This section traces a search for the biaxial strain in the (001) plane at which the density of Pb5Te3Se2 (C2/m) equals 8.834 g/cm³, within 0.010 g/cm³, based on LDA calculations performed in CP2K 2026.2. It should be kept in mind that the calculations were restricted to -1, -0.5, 0, +0.5 and +1 %.

We begin at 0 %, where the calculation yields 8.707 g/cm³. The current value is too low, and the physics offers a clear guide here: stretching a crystal usually lowers its density. Following this, the search turns to −1 %, where the value is 8.831 g/cm³. That result is close enough to the target, so no further runs are needed. In total the search took two runs.